This section searches for the biaxial strain in the (100) plane that brings the density of Ba2YCu3O8 (P4/mmm) to 6.609 g/cm³, to within 0.010 g/cm³, using PBEsol calculations in VASP. Only the settings -0.75, 0, +0.75 and +1.5 % are available for runs.

The result of the first run, at -0.75 %, is 6.736 g/cm³. Here the value is too high, and stretching a crystal usually lowers its density. This points to 0 % as the next setting, which yields 6.682 g/cm³.

The last two results, joined by a straight line, reach the target at about +1.01 %. A run at +0.75 %, the nearest setting, gives 6.628 g/cm³. The result approached the target but fell short, so the search continues at +1.5 %, which gives 6.575 g/cm³. No setting reaches the target of 6.609 g/cm³. The neighbouring settings +0.75 % and +1.5 % give results on either side of it, but neither lies within the tolerance. The closer of the two is +0.75 %, with 6.628 g/cm³. A straight line between the two results crosses the target at about +1.02 %.